# Density across crystals that contain silicon: search for a target value

Goal: a density of 3.1 g/cm³ (tolerance 0.1 g/cm³) among 10 crystals that contain silicon. Method: PBEsol in Quantum ESPRESSO 7.5, one candidate per run.

Below, each candidate is shown with its mean atomic mass, known in advance.

```
candidate     structure  mean atomic mass (u)
SiC                Pmma                    20
ZrTi2VSi6Ge2         C2                    46
VSiGe              P4mm                    51
CaSiN2            I-42d                    24
CoNiIrSi6          P3m1                    53
SiSn2C3          Cmc2_1                    50
SiO2                 Cc                    20
HfTi2NiSi4           Pm                    56
Ti6AlSiC4         P-6m2                    33
Cu2HgSiSe4          I-4                    84
```

For crystals that contain silicon, earlier results show that a higher mean atomic mass mostly goes with a higher density, and I choose the next candidate on that basis. I started with ZrTi2VSi6Ge2 and obtained 5.3 g/cm³. The result is above the target. Next came SiC, with a lower mean atomic mass of 20 u, which gave 3.1 g/cm³. That matches the target of 3.1 g/cm³ within the tolerance, so this is the crystal I was after.